The goal is the thickness of a film with (001) faces at which W (bcc) has a mean nearest-neighbour distance of 2.7046 Å, to within 0.0007 Å. Each run uses EAM in LAMMPS. Calculations can be done for 6.4, 11.2, 15.9 and 20.7 Å and for no other setting.

We start at 11.2 Å and get 2.7017 Å. The value is too low. One run cannot tell the direction. We try 15.9 Å next and get 2.7045 Å. Close enough to the target of 2.7046 Å. The search ends after two runs.